Using PBE in SIESTA 5.4.2, we determine the biaxial strain in the (010) plane at which NbInO4 (Cmmm) attains a volume per atom of 13.48 Å³, to within 0.03 Å³. We compute this quantity only at 0, +1.2, +2.4 and +3.6 %.

The search begins at 0 %, which yields 12.82 Å³. The value so far is too low. Since stretching a crystal usually gives it more volume, the next run uses +2.4 %, which gives 13.26 Å³. Drawing a straight line through the two latest results places the target at about +3.6 %. At the nearest setting, +3.6 %, we find 13.48 Å³. The result meets the tolerance, and no further runs are needed.

For reference, the table below gives each run in chronological order.

| strain (%) | volume per atom (Å³) |
|---|---|
| 0 | 12.82 |
| 2.4 | 13.26 |
| 3.6 | 13.48 |